Searching crystals of space group Pmm2 that contain phosphorus for a target minimum direct gap

This page records a search among 10 crystals of space group Pmm2 that contain phosphorus for a minimum direct gap of 1.351 eV, with a tolerance of 0.060 eV. Each candidate is calculated in turn with TASK in VASP. Structures were not relaxed in these runs but taken from a prior relaxation with r2SCAN. Below, each candidate is listed with its known mean atomic mass.

| candidate | mean atomic mass (u) |
|---|---|
| AlGa3As3P | 61.5 |
| Al3InAsP3 | 45.5 |
| GaInAsP | 72.6 |
| GaIn5SbP5 | 76.7 |
| Al3GaAsP3 | 39.8 |
| GaBAsP | 46.6 |
| GaIn5AsP5 | 72.8 |
| AlGa3Sb3P | 79.1 |
| GaIn5BiP5 | 84.0 |
| Al3BAsP3 | 32.4 |

In earlier work on crystals of space group Pmm2 that contain phosphorus, the minimum direct gap has generally been smaller where the mean atomic mass is higher, so we pick candidates with that in mind.

For Al3GaAsP3, the first candidate, the calculated minimum direct gap is 2.456 eV. Too high, then, so we look for a higher mean atomic mass and pick GaInAsP (72.6 u). The result is 1.333 eV. That makes this the crystal we were after, and the search is complete.